The search concerns 12 crystals that contain zinc. The aim is to find one with a mean nearest-neighbour distance of 2.0856 Å ± 0.0300 Å, calculating the candidates one at a time with PBEsol in VASP. The candidates and their known mean atomic masses are listed here.

<table>
<tr><th>candidate</th><th>structure</th><th>mean atomic mass (u)</th></tr>
<tr><td>Mg2Zn3CdO6</td><td>P31m</td><td>37.76</td></tr>
<tr><td>ZnCd2SeS2</td><td>Imm2</td><td>72.22</td></tr>
<tr><td>Zn2Co2TeSeO2</td><td>P3m1</td><td>60.90</td></tr>
<tr><td>Zn7CdO8</td><td>P3m1</td><td>43.63</td></tr>
<tr><td>ZnAgAs</td><td>half-Heusler</td><td>82.72</td></tr>
<tr><td>ZnCdGeO4</td><td>Imma</td><td>44.92</td></tr>
<tr><td>Mg2Zn2CdSe5</td><td>I-4m2</td><td>68.66</td></tr>
<tr><td>VZn2Ge</td><td>P4/mmm</td><td>63.58</td></tr>
<tr><td>ZnNi2Cu</td><td>Heusler</td><td>61.58</td></tr>
<tr><td>ZnBeTeSe</td><td>Pmm2</td><td>70.24</td></tr>
<tr><td>ScZn4AlO7</td><td>P6_3/mmc</td><td>34.27</td></tr>
<tr><td>ZnAlPd5Pt</td><td>P4/mmm</td><td>102.44</td></tr>
</table>

In earlier results for crystals that contain zinc, the mean atomic mass and the mean nearest-neighbour distance mostly rise together: a higher mean atomic mass comes with a larger mean nearest-neighbour distance. The search uses this.

1. The first candidate is ZnCd2SeS2. Its mean nearest-neighbour distance comes out as 2.4100 Å.
2. Since the value is too high, the search moves to a lower mean atomic mass. ZnCdGeO4, with 44.92 u, gives 1.9697 Å.
3. A value below the target calls for a higher mean atomic mass. The choice is Zn2Co2TeSeO2, whose mean atomic mass is 60.90 u, and its result is 2.0828 Å.

The search is complete. This crystal is the one that was looked for.